Calculations with r2SCAN, performed in VASP, were used to establish at which share of Nb replaced by Ta the lattice parameter a of Nb (bcc) came to 3.3172 Å within a tolerance of 0.0005 Å. No settings other than 0, 25, 50, 75 and 100 % could be used for the runs.

The search began at 0 %, where the result was 3.3200 Å.

Because the opening run sat at an extreme of the range and its result exceeded the target, the search continued from the one side left open. Setting 25 % was tried next and yielded 3.3172 Å.

As this was within the tolerance, the search stopped at that point.